Goal: find the biaxial strain in the (11-20) plane at which the density of ZnTe (wurtzite) equals 5.568 g/cm³ to within 0.010 g/cm³. Method: PBEsol+D3(BJ) calculations in SIESTA. Runs can be done at 0, +1, +2 and +3 %, and at no other setting.

Run 1 is at 0 % and gives 5.757 g/cm³. The next run uses +2 % and gives 5.628 g/cm³. This choice follows from two facts: the value so far is too high, and stretching a crystal usually lowers its density. A straight line through the last two runs reaches the target at about +2.9 %. The nearest available setting is +3 %, and it gives 5.562 g/cm³. The result meets the target of 5.568 g/cm³ within the tolerance. The search stops here.